Which strain along [010] under uniaxial stress gives AlGaAsP (Pmm2) a band gap of 1.56 eV? The tolerance is 0.01 eV. Runs with G0W0@PBE in VASP 6.6.1 settle this. Relaxation of the structures was done separately, with PBEsol. Each run must use one of the settings -2.4, -1.6, -0.8 and 0 %.

Starting at 0 % gives a value of 1.78 eV. The opening run used the extreme setting at one end. Its value lay above the target. The remaining candidates all lie on one side of it. Of these, -1.6 % comes next. It yields 1.64 eV. A straight line through the last two runs reaches the target at about -2.51 %. The nearest available setting is -2.4 %. It gives 1.56 eV. This lies within the tolerance, and the search ends.